# Protocol: the share of In replaced by Al needed for a target lattice parameter a of In5Sb2P3 (Cm)

Aim: the share of In replaced by Al that brings the lattice parameter a of In5Sb2P3 (Cm) to 13.825 Å, within 0.050 Å. Method: PBE in SIESTA. The protocol allows runs at 0, 40, 60, 80 and 100 % and at no other settings.

I start at 60 %. The result is 14.043 Å.

The value is above the target, and one run does not show the direction. A second run at 40 % gives 14.220 Å.

I estimate the target at about 85 % with a straight line through the previous two runs. Running at 80 %, the nearest setting, I obtain 13.841 Å.

That meets the target of 13.825 Å within the tolerance, and the search ends after three runs.